For SiC (P6_3mc), the maximum zone-centre phonon frequency without LO shift is to reach 896 cm⁻¹, within 2 cm⁻¹. The biaxial strain in the (11-20) plane needed for this is found with PBEsol calculations in VASP 6.6.1. Runs are available only at 0, +0.8, +1.6 and +2.4 %.

The search starts at 0 %. This gives 931 cm⁻¹. Too high a result at the end of the range leaves only one direction open. The first run gave such a result. The next run therefore uses +0.8 %. It yields 914 cm⁻¹. A straight line through the last two points crosses the target at about +1.65 %. The run at +1.6 %, the nearest setting, gives 897 cm⁻¹. That is within the tolerance, so no further run is needed.